# Selecting a crystal by effective hole mass from crystals that contain germanium

I searched 9 crystals that contain germanium for an effective hole mass of 0.6 mₑ within 0.1 mₑ. The effective hole mass of each candidate was computed individually with WC in FLEUR MaX-R8.1. I took the structures from an earlier relaxation with PBE.

The band gap of each candidate is known from earlier calculations and is listed in the following table.

| candidate | structure | band gap (eV) |
|---|---|---|
| CaGaGeH | P3m1 | 0.4 |
| Ti2PdPtSiGe | P-4m2 | 0.8 |
| Si3GeO8 | Cmmm | 3.5 |
| Si11Ge | P-4m2 | 0.4 |
| GeSn3O8 | Cmmm | 0.5 |
| Ti2Pt2SiGe | P-4m2 | 0.9 |
| Ge3SnO8 | Cmmm | 0.8 |
| ZnGeN2 | R-3m | 0.6 |
| GePb2SeS2 | P3m1 | 0.4 |

Earlier results for crystals that contain germanium show that those with a larger band gap mostly have a larger effective hole mass, and I used this to guide the choice.

A first calculation for GePb2SeS2 gave 0.2 mₑ. To bring the value up, I chose Ti2Pt2SiGe, whose band gap is larger at 0.9 eV. Its result was 0.7 mₑ. With this result inside the tolerance, this crystal is the one sought, found after two runs.